A screen of crystals that contain aluminium by band gap

Which of 10 crystals that contain aluminium has a band gap of 3.8 eV, within 0.2 eV? The band gap is calculated for one candidate at a time. The calculations use rSCAN in VASP 6.6.1. These calculations used fixed structures. They had been relaxed earlier with PBEsol.

Each candidate comes with a known mean atomic mass. The values are listed here.

\begin{tabular}{lr}
\hline
candidate & mean atomic mass (u) \\
\hline
GaAlAs2 (Pmn2\_1) & 61.64 \\
Sc2AlAs3 (P-6m2) & 56.94 \\
AlCo (CsCl type) & 42.96 \\
AlCuO2 (R-3m) & 30.63 \\
ScAlO3 (R32) & 23.99 \\
Al2GaN3 (P6\_3mc) & 27.62 \\
Al2GaInO6 (R3) & 33.45 \\
Hf4AlGa3 (Pmmm) & 118.76 \\
ScAlInN3 (I4mm) & 38.13 \\
TaCr2AlSe6 (R3) & 78.58 \\
\hline
\end{tabular}

The choice is guided by earlier results. In crystals that contain aluminium, the mean atomic mass and the band gap mostly move in opposite directions. A higher mean atomic mass points to a smaller band gap.

First comes Sc2AlAs3. Its result is 0.0 eV.

That is too low. So the next crystal should have a lower mean atomic mass. The choice is ScAlO3, with a mean atomic mass of 23.99 u. It gives 5.0 eV.

A linear estimate points to a mean atomic mass of roughly 31.90 u. Of the remaining crystals, AlCuO2 is closest, with 30.63 u. The calculation gives 2.3 eV.

A straight line through the last two results puts the target at a mean atomic mass of about 26.94 u. Among the crystals left, Al2GaN3 comes nearest, at 27.62 u. It gives 3.8 eV.

This is the crystal we were looking for.